# Which strain along [100] under uniaxial stress gives Ti3Al3Ru2 (Pmm2) the wanted maximum atomic spin moment

At what strain along [100] under uniaxial stress does the maximum atomic spin moment of Ti3Al3Ru2 (Pmm2) reach 0.185 μB, within 0.004 μB? Calculations with PBEsol in FLEUR answer this. All calculations start from structures that had been relaxed with PBE. The choice of setting is limited to -1.6, -0.8, 0, +0.8 and +1.6 %.

The first calculation is done at +1.6 %. It gives 0.194 μB. The first run sat at the edge of the available settings. It came out too high. Settings on only one side are left to try. The run with +0.8 % gives 0.183 μB.

This lies close enough to the target of 0.185 μB. The search stops after two runs. By interpolation, exactly 0.185 μB corresponds to about +0.945 %.